## Adjusting the strain along [010] under uniaxial stress to obtain a target transverse strain for MgZn2O3 (Imm2)

The aim was to find the strain along [010] under uniaxial stress at which the transverse strain of MgZn2O3 (Imm2) reached 0.3 % within 0.1 %. This was determined from PBE calculations in VASP. The grid of settings comprised -2, -1, +1 and +2 % only.

A first calculation was made at +2 % and gave −0.7 %. The value obtained so far was too low. Since a crystal that is stretched in one direction usually shrinks across it, the next run used +1 %, which gave −0.4 %. A straight line through the last two runs reached the target at about −1.3 %. The nearest available setting was −1 %, which gave 0.3 %. The value was within the tolerance, and the search was complete after three runs.